At what biaxial strain in the (001) plane does RuO2 (rutile) reach a density of states near the Fermi level of 0.70 states/eV per atom, to within 0.01 states/eV per atom? To find out, we run PBEsol calculations in VASP at several settings. Calculations are possible at -2.4, -1.2, 0, +1.2 and +2.4 %, and at no other settings.

We start at +1.2 % and get 0.61 states/eV per atom. Since the result falls short and a single run shows no direction, we check -1.2 % as well. There the value is 0.54 states/eV per atom. We reverse the direction of the search and run at +2.4 %. There the value is 0.70 states/eV per atom. The result falls within the tolerance, which completes the search.

The runs described above are collected below in the order they were made.

| strain (%) | DOS within 0.2 eV of the Fermi level (states/eV per atom) |
|---|---|
| 1.2 | 0.61 |
| -1.2 | 0.54 |
| 2.4 | 0.70 |